At what biaxial strain in the (100) plane does the Sommerfeld coefficient of NiPt (P4/mmm) come to 7.5 mJ/(K²·mol of atoms), within 0.1 mJ/(K²·mol of atoms)? Calculations with PBEsol+DMFT in w2dynamics answer this. The atomic positions and cell shapes were relaxed in advance, using PBEsol. DMFT describes the paramagnet at 600 K. The available settings are limited to -1.2, 0, +1.2 and +2.4 %.

At 0 %, the first calculation yields 7.1 mJ/(K²·mol of atoms).

Since the value is too low and one run shows no direction, we add a run at +2.4 %. It comes out at 8.0 mJ/(K²·mol of atoms).

From a straight line through the previous two runs, the estimate is about +1.1 %. The next run is at +1.2 %, as near to it as we can get, giving 7.5 mJ/(K²·mol of atoms).

The result falls within the tolerance, so the search is finished after three runs.